TaRu (Imma): finding the share of Ru replaced by Os that gives a chosen lattice parameter a

For TaRu (Imma) I wanted the share of Ru replaced by Os at which the lattice parameter a reaches 5.4088 Å, within 0.0020 Å. I searched for it with r2SCAN calculations in VASP. The settings are limited to 0, 25, 50, 75 and 100 %, so any run has to use one of them.

The search began at 0 %, with a result of 5.3967 Å.

The first run, made at the limit of the available settings, produced a value that was too low. All remaining candidates therefore lay on one side of it, and of these I took 25 %, which gave 5.4092 Å.

Since this lies within the tolerance, no further runs were needed. The search took two runs in total.